For Nb2WMoSe8 (Pmm2), the aim is to find the strain along [100] under uniaxial stress at which the density comes to 7.103 g/cm³ within 0.005 g/cm³. Calculations with r2SCAN+D3(BJ), carried out in VASP, settle the matter. The calculations, however, can be carried out only at the settings 0, +0.75, +1.5 and +2.25 %, and the answer must therefore be sought among these values.

A first calculation at 0 % yields 7.136 g/cm³. It is known that stretching a crystal usually lowers its density. With the current value too high, this fixes the side on which the search must continue, and the run with +0.75 % returned 7.104 g/cm³. This meets the target: at +0.75 % the result is 7.104 g/cm³, after two runs in all.